## Choosing among bismuth-doped crystals by change in volume per atom

This example searches among 8 bismuth-doped crystals. The goal is a change in volume per atom of 2.15 %, within 0.05 %. Each run calculates one candidate with SevenNet-0+D3(BJ) in SevenNet. Earlier calculations give the distance to the site's neighbours of each candidate. They are listed below.

```
candidate,crystal structure,defect,mean distance to neighbours (Å)
Mg2SiSnN4,I-4,"Bi-doped, cell of 32 atoms",2.3023
Ga3Se2S,P3m1,"Bi-doped, cell of 36 atoms",2.6838
In4TeSe2S,P3m1,"Bi-doped, cell of 32 atoms",2.9115
WSe2,P6_3/mmc,"Bi-doped, −0.5% biaxial strain in the (0001) plane, cell of 24 atoms",2.7426
WMoTeS3,P3m1,"Bi-doped, cell of 36 atoms",2.8992
MoS2,P6_3/mmc,"Bi-doped, cell of 24 atoms",2.7438
ZnS,P6_3mc,"Bi-doped, cell of 32 atoms",2.5577
WMo3S8,Imm2,"Bi-doped, cell of 24 atoms",2.6268
```

Among bismuth-doped crystals, a larger distance to the site's neighbours mostly goes with a smaller change in volume per atom. This is known from earlier results, and it guides our choice.

For Bi-doped In4TeSe2S, the first candidate, we get −0.03 %.

The result lies below the target. So we turn to Bi-doped WSe2, which has a smaller distance to the site's neighbours of 2.7426 Å. Its value is 2.17 %.

The search ends here, since this crystal is the one we looked for.